We sought the biaxial strain in its plane at which the ionisation energy of HfSe2 (single layer) reaches 5.598 eV, within 0.010 eV. The ionisation energy was calculated with PBEsol in Quantum ESPRESSO. Only -0.8, 0, +0.8 and +1.6 % are available as settings for the runs.

At 0 %, the result is 5.519 eV.

The value falls short of the target. A second run at +0.8 % gives 5.602 eV.

The target was 5.598 eV, and this result is within the tolerance. The search ended after two runs.